Which of the crystals that contain aluminium has the wanted band gap

We look among 11 crystals that contain aluminium for one with a band gap of 1.011 eV, within 0.100 eV. Each candidate is calculated separately with PBE+D4 in CP2K. Each crystal structure was first relaxed with PBE, and the calculations started from these geometries.

For each candidate we already have the mean atomic mass, which is shown here.

\begin{tabular}{lr}
\hline
candidate & mean atomic mass (u) \\
\hline
Al2GaAs3 (Cm) & 58 \\
AlInHgSe2O2 (C2) & 76 \\
AlGa3SbAs3 (P3m1) & 73 \\
AlGa4In7As12 (P1) & 84 \\
Al5Sb2As3 (Imm2) & 60 \\
Al3Ga2InAs6 (P1) & 65 \\
Al2GaAs2P (Imm2) & 51 \\
AlGa6InSb8 (F-43m) & 96 \\
Ga3AlN4 (R-3m) & 37 \\
Al3InN4 (P-43m) & 31 \\
AlHO2 (Pnma) & 15 \\
\hline
\end{tabular}

Among crystals that contain aluminium, a higher mean atomic mass has so far mostly gone with a smaller band gap. This guides the choice of the next candidate.

Starting with AlGa4In7As12, we find a band gap of 0.000 eV.

With the value too low, the next choice is Al3Ga2InAs6, which has a lower mean atomic mass of 65 u and gives 0.713 eV.

Drawing a straight line through the last two results, we expect the target at a mean atomic mass of roughly 57 u. We take Al2GaAs3 (58 u) and obtain 1.063 eV.

We have found the crystal we were looking for, after three runs.